# Finding the biaxial strain in the (010) plane that gives Al2Ga3InN6 (Cm) the strain normal to the plane I want

The aim is to locate the biaxial strain in the (010) plane for which the strain normal to the plane of Al2Ga3InN6 (Cm) comes to 1.1 % within 0.2 %, using PBEsol in VASP 6.6.1. Runs are only possible at -3, -1.5, +1.5 and +3 %, so the answer has to come from one of those settings.

The first run, at +3 %, gives -1.7 %. The value so far is too low, and since a crystal that is stretched in a plane usually gets thinner across it, the next setting to try is +1.5 %, which gives -0.9 %. The last step went the right way but not far enough, so the next run is further on at -1.5 %, giving 1.1 %. This is close enough to the target of 1.1 %, and the search ends after three runs.